Among 9 mercury-doped crystals, a crystal with a change in volume per atom of 1.20 %, within 0.20 %, is sought. The candidates are calculated individually with r2SCAN+D4 in the unnamed code. The table below lists the distance to the site's neighbours of each candidate, taken from previous calculations.

| candidate | crystal structure | defect | mean distance to neighbours (Å) |
|---|---|---|---|
| RbAu | CsCl type | Hg-doped, cell of 32 atoms | 3.66 |
| LaAlO3 | R-3c | Hg-doped, cell of 70 atoms | 2.14 |
| ZnCN2 | I-42d | Hg-doped, cell of 48 atoms | 2.27 |
| Ga3InSe4 | P2_1/m | Hg-doped, cell of 32 atoms | 2.62 |
| Al4Ga2As3P3 | P3m1 | Hg-doped, cell of 48 atoms | 2.52 |
| InAgO2 | R-3m | Hg-doped, cell of 28 atoms | 2.33 |
| AlAgO2 | R-3m | Hg-doped, cell of 28 atoms | 2.22 |
| Li2O | antifluorite | Hg-doped, cell of 48 atoms | 2.35 |
| Al2Cu | Cmcm | Hg-doped, cell of 36 atoms | 2.79 |

Earlier results for mercury-doped crystals show that those with a larger distance to the site's neighbours mostly have a smaller change in volume per atom. This relation guides the choice of the next candidate. For the first candidate, Hg-doped RbAu, the change in volume per atom comes out as 0.70 %. Since the value falls short of the target, the next candidate has a smaller distance to the site's neighbours. This is Hg-doped Al2Cu (2.79 Å), which yields 1.15 %. This candidate satisfies the target within the tolerance, which completes the search after two runs.